Finding the pressure that gives TaAl3 (I4/mmm) the wanted lattice parameter a

I want to find the pressure at which TaAl3 (I4/mmm) has a lattice parameter a of 3.795 Å, to within 0.006 Å. The runs use SCAN in GPAW 26.7.0. For reference, the settings that can be run are 0, 4, 8 and 16 GPa. Values in between cannot be computed directly.

At 0 GPa the result is 3.825 Å. So far the result is too high. It is known that pressure usually shortens the lattice parameters. That points to 4 GPa as the next setting, and it gives 3.791 Å. With this result inside the tolerance, the search is complete after two runs.